Which of 17 crystals of space group C222 has a mean nearest-neighbour distance of 2.741 Å, within 0.040 Å? We answer this by calculating one candidate at a time with PET-OMat-S in UPET 0.3.1. The table below lists the mean atomic mass of each candidate, which is already known.

```
candidate	mean atomic mass (u)
ZrTi3O8	30.23
Ti2NbMoO8	34.38
Hf3Si2Ge4	98.02
Cr2MoSi6	40.94
V2Zn5Pt	77.98
Sc2GeSnSb2Te8	110.40
W2MoSi6	70.24
In3Ge2BiS8	68.23
Ti2NbGe6	69.38
Ti3TaSi8	45.77
ZnCoSn8	107.40
ZrTi3Si4Ge4	53.14
Sn2CO6	38.38
In3AsP2	80.22
Lu2FeNi3B4C2	54.09
TaW2Si6	79.68
Ba2YTaF12	48.28
```

Earlier results for crystals of space group C222 show that those with a higher mean atomic mass mostly have a larger mean nearest-neighbour distance. This guides the choice of the next candidate.

The first calculation, for Sc2GeSnSb2Te8, gives 2.951 Å. That is too high, so a crystal with a lower mean atomic mass is next: Hf3Si2Ge4, with a mean atomic mass of 98.02 u. It gives 2.708 Å. That meets the target of 2.741 Å, so the search stops with this crystal.